Calculations in the unnamed plane-wave code with HSE06 give the ionisation energy of one candidate at a time. The search covers 10 films that contain phosphorus. The target is 5.3 eV, within 0.1 eV.

Each candidate has a known mean nearest-neighbour distance. These values come from earlier calculations and are listed below.

| candidate | crystal structure | film | mean nearest-neighbour distance (Å) |
|---|---|---|---|
| Sr2ZnAsP(110) | Cmc2_1 | 8.2 Å | 2.594 |
| MgZn2P2(11-20) | P-3m1 | 9.8 Å | 2.451 |
| Al2Ga3SbP4(11-20) | R3m | 3.9 Å | 2.322 |
| ZnAlPS(11-20) | R3m | 13.4 Å | 2.308 |
| Sr2ZnBiP(010) | P2_1/m | 6.7 Å | 2.672 |
| BaAgP(11-20) | P6_3/mmc | 6.6 Å | 2.729 |
| Ag3PSe4(100) | Pmn2_1 | 7.8 Å | 2.357 |
| Ba2CuP2O8(001) | C2/m | 6.6 Å | 1.730 |
| Cd2SiSnP4(100) | I-4 | 8.6 Å | 2.362 |
| ZnP2(100) | Pna2_1 | 9.2 Å | 2.232 |

Among films that contain phosphorus, a larger mean nearest-neighbour distance mostly goes with a lower ionisation energy. Earlier results show this. We use it to pick the next candidate. Candidate one is Sr2ZnAsP(110). Its calculated ionisation energy is 3.3 eV. This falls short. A smaller mean nearest-neighbour distance should help, so ZnAlPS(11-20) is tried. Its mean nearest-neighbour distance is 2.308 Å, its result 6.3 eV. Linear estimate: mean nearest-neighbour distance near 2.403 Å. Of the remaining crystals, Cd2SiSnP4(100) is closest (2.362 Å). The calculation gives 5.4 eV. It meets the tolerance. This crystal is the answer, found after three runs.